**Finding a target minimum direct gap among crystals of space group P-42_1m**

The aim is to find, among 10 crystals of space group P-42_1m, one with a minimum direct gap of 3.62 eV, to within 0.10 eV. Candidates are calculated one after another with LAK, using VASP 6.6.1. Before these calculations, the structures had been relaxed with r2SCAN. Each candidate's mean atomic mass is known beforehand:

```
candidate	mean atomic mass (u)
Ba2CdGe2O7	54
YAgTe2	113
Sr2MgGe2O7	38
Sr2MgPb2O7	60
Sr2MgSi2O7	31
Sr2MgSn2O7	46
Ba2MgGe2O7	46
Ba2ZnGe2O7	50
SnSiO4	35
MgTaNbO6	44
```

Among crystals of space group P-42_1m, a higher mean atomic mass has mostly gone with a smaller minimum direct gap in earlier results. The search uses this to pick candidates. We start with Sr2MgPb2O7. Its minimum direct gap comes out as 1.86 eV. That is below the target, so the next candidate has a lower mean atomic mass: Sr2MgSi2O7, at 31 u. It gives 5.56 eV. The result is too high. We move to a crystal with a higher mean atomic mass, Ba2ZnGe2O7 (50 u), which gives 3.94 eV. From the last two results, a straight line meets the target at a mean atomic mass of roughly 54 u. Among those left, Ba2CdGe2O7 is nearest with 54 u, and its result is 3.62 eV. The result is within the tolerance. This is the crystal we were searching for.